I want to know at what thickness of a film with (001) faces the minimum direct gap of LuN (rock salt) comes to 0.8 eV, within 0.1 eV, and I determine this from PBE calculations run in Quantum ESPRESSO 7.5. Only the following settings can be run: 4.7, 7.1, 9.5 and 11.8 Å.

At 11.8 Å the result is 0.2 eV.
I began at one end of the available settings. The value was too low, so the only settings left to try were on one side, and I continued with 7.1 Å. It gave 0.4 eV.
Closer, but still short of the target. Going further, to 4.7 Å, gives 0.8 eV.
That is within tolerance, so I stopped there.